**Which of the crystals that contain lanthanum has the wanted density of states near the Fermi level**

This search looks among 17 crystals that contain lanthanum for one with a density of states near the Fermi level of 0.68 states/eV per atom, within 0.03 states/eV per atom. Candidates are calculated one by one with r2SCAN in VASP 6.6.1. The crystal structures were relaxed beforehand with another method, PBE.

The candidates and their known mean atomic masses are listed below.

\begin{tabular}{lr}
\hline
candidate & mean atomic mass (u) \\
\hline
LaNdCrGa6 (F-43m) & 83.72 \\
La2MnFeO6 (Fm-3m) & 48.46 \\
La2MnAlO6 (R-3) & 45.57 \\
LaCuSbO (P4/nmm) & 85.05 \\
LaZn (CsCl type) & 102.14 \\
RbLaAl2Ge2 (Pmm2) & 70.60 \\
LaRu3Pb2 (P6/mmm) & 142.75 \\
LaY (R-3m) & 113.91 \\
La2TiBiO6 (P4/mmm) & 63.07 \\
LaNi5 (P6/mmm) & 72.06 \\
La2RuBiO6 (R3) & 68.39 \\
CaLaAl8 (Cmmm) & 39.48 \\
KLaAl2Ge2 (Pmm2) & 62.87 \\
La2GaAgAu4 (R-3m) & 155.41 \\
CaLaTi2O6 (Fm-3m) & 37.07 \\
LaHg (CsCl type) & 169.75 \\
LaScCrGa6 (F-43m) & 72.69 \\
\hline
\end{tabular}

For crystals that contain lanthanum, earlier results link the mean atomic mass and the density of states near the Fermi level. A higher mean atomic mass mostly means a higher density of states near the Fermi level. The choice of candidates follows this rule. We start with La2RuBiO6, which gives 0.43 states/eV per atom. The result is below the target. The next choice is LaZn, with a higher mean atomic mass of 102.14 u. It gives 1.01 states/eV per atom. By a linear estimate, the target needs a mean atomic mass of about 82.94 u. Among the remaining crystals, LaNdCrGa6 is closest at 83.72 u. Its result is 0.69 states/eV per atom. The result is close enough to the target of 0.68 states/eV per atom. This crystal is the answer, found after three runs.